For TaC (WC type), the question is which share of C replaced by N yields a volume per atom of 11.443 Å³ within 0.050 Å³. Calculations with PET-MAD-S 1.6, carried out in UPET 0.3.1, provide the answer. It should be kept in mind that the calculations were restricted to 0, 25, 50, 75 and 100 %.

The first run, at 75 %, gives 10.941 Å³.

That falls short of the target. To learn which way the value moves, a second run is made at 50 %, yielding 11.132 Å³.

Fitting a straight line to the last two results gives an estimate of about 9 %. The nearest available choice is 0 %, where the calculation returns 11.555 Å³.

The target lies between the results at 0 % and 50 %, so the next run is at 25 %, between the two. It gives 11.302 Å³.

The settings 0 % and 25 % are neighbours in the available range, and the target of 11.443 Å³ lies between their results, yet neither result falls within the tolerance. The closest is 0 %, with 11.555 Å³. A straight line between the two results would reach the target at about 11 %.